### Picking one of the films with (11-20) faces by its electron affinity

Which of 9 films with (11-20) faces has an electron affinity of 2.804 eV, within 0.090 eV? We calculate the electron affinity with PBE in Quantum ESPRESSO, one candidate at a time. From earlier calculations, each candidate has a known band gap. The table collects them.

\begin{tabular}{lrrr}
\hline
candidate & crystal structure & film & band gap (eV) \\
\hline
AlGa2N3(11-20) & P3m1 & 4.8 Å & 1.27 \\
GaInSb2(11-20) & P3m1 & 6.8 Å & 0.57 \\
ZnCd2Te3(11-20) & P3m1 & 6.8 Å & 1.52 \\
MgZnSe2(11-20) & R3m & 8.3 Å & 2.23 \\
LaAuO2(11-20) & R-3m & 3.9 Å & 2.93 \\
Sc2Al3N5(11-20) & – & 8 Å, Sc at the surface & 1.93 \\
NaSbSeS(11-20) & R3m & 10.2 Å & 1.07 \\
LiNbO3(11-20) & R3c & 7.8 Å & 3.06 \\
ZnHg2SeS2(11-20) & P3m1 & 8.3 Å & 1.01 \\
\hline
\end{tabular}

Earlier results for films with (11-20) faces link the two properties the opposite way: a larger band gap mostly comes with a smaller electron affinity. This holds for films with (11-20) faces, and we use it to guide the choice.

We begin with Sc2Al3N5(11-20) and get 1.772 eV.

This is too low, so we go to a crystal with a smaller band gap. That is ZnHg2SeS2(11-20), with 1.01 eV. Its result is 4.698 eV.

A linear estimate through the last two points gives a band gap of about 1.61 eV. Among the remaining crystals, ZnCd2Te3(11-20) is nearest (1.52 eV). We get 3.760 eV.

After three runs, the search stops here without a match. The results so far, read together with the rule that guided the search, put the wanted band gap between 1.52 eV and 1.93 eV. None of the untried candidates falls in that range. The closest result was for ZnCd2Te3(11-20), at 3.760 eV.